## Identification of a crystal with a specified maximum zone-centre phonon frequency without LO shift among crystals of four elements

The maximum zone-centre phonon frequency without LO shift of 13 crystals of four elements is computed candidate by candidate at the PET-OMat-S level in UPET until a value of 407 cm⁻¹ within 20 cm⁻¹ is obtained.

The table below lists the previously known mean atomic mass of each candidate.

<table>
<tr><th>candidate</th><th>structure</th><th>mean atomic mass (u)</th></tr>
<tr><td>Pt2RuMo3Si3</td><td>P3m1</td><td>95.93</td></tr>
<tr><td>Ti4Sn2CN</td><td>P-3m1</td><td>56.86</td></tr>
<tr><td>W2MoSi4Ge2</td><td>C2</td><td>80.14</td></tr>
<tr><td>PtGeTeSe</td><td>P4/mmm</td><td>118.57</td></tr>
<tr><td>ZrHf3Nb2N6</td><td>P3m1</td><td>74.71</td></tr>
<tr><td>Co3NiPdPt</td><td>Pmm2</td><td>89.50</td></tr>
<tr><td>Al5GaSbP5</td><td>Cm</td><td>40.11</td></tr>
<tr><td>TaNbMo2P4</td><td>Pmm2</td><td>73.71</td></tr>
<tr><td>Mg3HgTe3S</td><td>Pmm2</td><td>86.05</td></tr>
<tr><td>K2NbBiO6</td><td>P4/mmm</td><td>47.61</td></tr>
<tr><td>Ba2NaLiAs2</td><td>P-62m</td><td>75.74</td></tr>
<tr><td>Zr4Co4Sb3P</td><td>P-43m</td><td>83.07</td></tr>
<tr><td>Al4GaInN6</td><td>P3m1</td><td>31.38</td></tr>
</table>

For crystals of four elements, it is known from earlier results that the maximum zone-centre phonon frequency without LO shift is mostly lower where the mean atomic mass is higher. This relation is applied when candidates are chosen.

A value of 613 cm⁻¹ is obtained for Ti4Sn2CN, the first candidate.

The value exceeds the target, so a candidate with a higher mean atomic mass is chosen. For Zr4Co4Sb3P (83.07 u), 263 cm⁻¹ is obtained.

The target is estimated at a mean atomic mass of about 72.29 u by a straight line through the last two points, and TaNbMo2P4, with 73.71 u, is the closest remaining choice. It gives 408 cm⁻¹.

The target of 407 cm⁻¹ is thus met by this crystal, and no further candidates were examined.